Which of 11 crystals of space group Imm2 has a band gap of 1.717 eV, within 0.070 eV? We calculate the band gap for one candidate at a time with LDA in FLEUR. The structures used here come from a prior relaxation with PBEsol. Each candidate's mean atomic mass is known in advance, as the following table shows.

```json
[
  {"candidate": "In2BP3", "mean atomic mass (u)": 56},
  {"candidate": "Sc2AlIn2N5", "mean atomic mass (u)": 42},
  {"candidate": "Cd2PbS3", "mean atomic mass (u)": 88},
  {"candidate": "Al2BP3", "mean atomic mass (u)": 26},
  {"candidate": "Ti2WCN2", "mean atomic mass (u)": 53},
  {"candidate": "In2Te3", "mean atomic mass (u)": 122},
  {"candidate": "CrCoCu", "mean atomic mass (u)": 58},
  {"candidate": "SiGe2SnO8", "mean atomic mass (u)": 35},
  {"candidate": "Ga2BP3", "mean atomic mass (u)": 41},
  {"candidate": "GaIn2Sb2P", "mean atomic mass (u)": 96},
  {"candidate": "HfTi2CN2", "mean atomic mass (u)": 52}
]
```

Looking at earlier results for crystals of space group Imm2, a higher mean atomic mass usually comes with a smaller band gap. The search makes use of this.

1. Our first calculation, for Ti2WCN2, yields 0.000 eV.
2. Too low, so a lower mean atomic mass is called for. The next choice is SiGe2SnO8, at 35 u, and it yields 1.710 eV.

So this crystal is the one sought, found in two runs.